**Which share of Zn replaced by Cd gives Mg2Zn3O5 (Cm) the density we want?**

At which share of Zn replaced by Cd does the density of Mg2Zn3O5 (Cm) reach 5.387 g/cm³, within 0.040 g/cm³? I answer this with PBEsol calculations in VASP. For this exercise, runs are possible at 0, 33.3, 66.7 and 100 % only.

I begin with 0 %, which yields 4.550 g/cm³.
Because the first setting was already the last one available in its direction, a value that is too low leaves me with one side to search. I pick 33.3 % and obtain 4.893 g/cm³.
I fit a straight line to the last two runs and read off about 81 %. The run at 66.7 %, the nearest available setting, gives 5.182 g/cm³.
By a straight line through the two most recent points, the target lies at about 90 %. At 100 %, the closest setting I can use, I get 5.393 g/cm³.
That is within the tolerance, which ends the search.